Search over biaxial strain in the (001) plane for SiC (Imm2). Target mean nearest-neighbour distance: 1.781 Å ± 0.002 Å. Method PBE, program Quantum ESPRESSO 7.5. Only -4.5, -3, -1.5 and 0 % are open for calculation.

First run at −4.5 % gives 1.733 Å.

Current result: too low. Because stretching a crystal usually moves its atoms apart, −1.5 % is the setting to try next. The run gives 1.765 Å.

The last two runs put the target at about 0.0 % on a straight line. The closest setting, 0 %, gives 1.781 Å.

The target is met within tolerance after three runs. No further runs.

Runs so far, in the order they were carried out:

| strain (%) | mean nearest-neighbour distance (Å) |
|---|---|
| −4.5 | 1.733 |
| −1.5 | 1.765 |
| 0 | 1.781 |